The goal: among 13 crystals that contain aluminium, find an effective hole mass of 0.59 mₑ. Within 0.04 mₑ is fine. The effective hole mass comes from LDA, run in GPAW, candidate by candidate. We didn't relax the structures in this step. They'd been relaxed with r2SCAN before. Here is what earlier calculations give for the band gap of each candidate.

```
candidate       structure  band gap (eV)
Al2Ga2SbAs2P         Ama2           0.62
YAlO3                R-3c           4.96
YScAl2N4             Pmmm           0.64
YAlAs2               P3m1           0.74
AlGaAg2Te4            I-4           0.52
ScAlCdTe4             I-4           1.09
AlGa3SbP3            Pmm2           0.64
Al3GaIn2Sb2As4         Cm           0.33
AlIn2As2P           I-4m2           0.43
AlGa2P3                Cm           1.53
AlGeP                P3m1           0.72
InAlN2             Pca2_1           1.57
Al4Ga2As3P3            Pm           1.20
```

For crystals that contain aluminium, a larger band gap mostly goes with a larger effective hole mass. That is what earlier results show. So it guides our choice.

Start with AlGa3SbP3. It comes out at 0.18 mₑ. The value is too low, so we move to a larger band gap. We take InAlN2 (1.57 eV) and get 0.60 mₑ. That is close enough to 0.59 mₑ. We are done after two runs.